### Search over biaxial strain in the (111) plane for a prescribed mean nearest-neighbour distance of CdTe (rock salt)

We sought the biaxial strain in the (111) plane at which the mean nearest-neighbour distance of CdTe (rock salt) reaches 3.058 Å, within 0.001 Å, using r2SCAN calculations in VASP 6.6.1. Runs are available at -1.5, -0.75, 0, +0.75 and +1.5 % and at no other settings.

The initial setting of +0.75 % results in 3.050 Å.

The current value is too low. As stretching a crystal usually moves its atoms apart, the appropriate next setting is +1.5 %, and this yields 3.058 Å. This meets the target within the tolerance, and the search is therefore complete.